At which strain along [0001] under uniaxial stress does the volume per atom of Zr3CrN4 (R-3m) come to 11.53 Å³, within 0.01 Å³? Calculations with MACE-MPA-0 in MACE are used to answer this. Only the following settings can be computed: 0, +1.5, +3 and +4.5 %.

The initial run is at +3 %. It gives 11.45 Å³. The next run uses +4.5 % and gives 11.53 Å³. It was chosen because the value so far is too low and stretching a crystal usually gives it more volume. With this result the target of 11.53 Å³ is met within the tolerance, after two runs in total.